Screening crystals of space group P4/mmm for a set volume per atom

Candidate by candidate, PBE calculations in the unnamed code test 10 crystals of space group P4/mmm for a volume per atom within 0.40 Å³ of 12.63 Å³. Below, each candidate appears with its known mean atomic mass.

```
candidate	mean atomic mass (u)
Zn2N	48.3
Cd3SeS2	80.1
BaZnH4	34.5
Zn4S	58.7
Al4Ru3	58.7
Si3Ge	39.2
GaH	35.4
GaIn	92.3
NiGe	65.7
GaGeO	52.8
```

In earlier results for crystals of space group P4/mmm, candidates whose mean atomic mass is higher mostly have a volume per atom that is larger. This guides which one the search tries.

The first candidate is BaZnH4, and its volume per atom comes out at 11.88 Å³.

Too low. We turn to Si3Ge, whose mean atomic mass is higher at 39.2 u, and obtain 16.34 Å³.

The last two results, joined by a straight line, suggest a mean atomic mass of about 35.3 u. Among those left, GaH (35.4 u) fits best. Its result is 12.50 Å³.

With that, the search finds its crystal and ends.